The question here: at what pressure does the density of CaSiO3 (cubic perovskite) reach 4.33 g/cm³, within 0.01 g/cm³? We answer it with PBEsol calculations in VASP 6.6.1. In this set of calculations, runs are possible at 0, 3, 6 and 9 GPa and nowhere in between.

At 0 GPa, the first result is 4.22 g/cm³. We are too low at the moment. Recall that pressure raises the density. Following that, we try 6 GPa next, which gives 4.33 g/cm³. So 6 GPa does it, with 4.33 g/cm³. That took two runs.